Which of 13 crystals of space group R3 has a shear modulus of 82 GPa, within 3 GPa? To find out, the shear modulus is calculated with PET-MAD-S 1.6+D3(BJ) in UPET 0.3.1 for one candidate at a time.

Values of the mean nearest-neighbour distance, known from earlier calculations, are available for all candidates and are gathered below.

```
candidate   mean nearest-neighbour distance (Å)
Li2TiMoO6                                  1.85
NaLiHfMoO6                                 1.96
Ru4Ge3C                                    2.17
ZnGeBr6                                    2.51
Hg3SeS2                                    2.57
NaLiTiMoO6                                 1.88
BiSbI6                                     3.03
Sc3Ga3WO12                                 1.92
Li2BiSbO6                                  1.97
SbAsI6                                     2.89
Ru4Ge3Pb                                   2.48
NaLiZrMoO6                                 1.96
Si3Ge3N8                                   1.76
```

Previous results for crystals of space group R3 indicate that a larger mean nearest-neighbour distance mostly comes with a lower shear modulus. Candidates are chosen with this in mind.

A first calculation, for Si3Ge3N8, yields a shear modulus of 133 GPa.

This is too high, so a crystal with a larger mean nearest-neighbour distance comes next: Ru4Ge3Pb, with 2.48 Å. It gives 67 GPa.

A linear estimate from the two latest results places the target near a mean nearest-neighbour distance of 2.32 Å. Among the remaining candidates, Ru4Ge3C (2.17 Å) is closest, and its result is 81 GPa.

Here the target of 82 GPa is met, and the crystal in question has been found after three runs.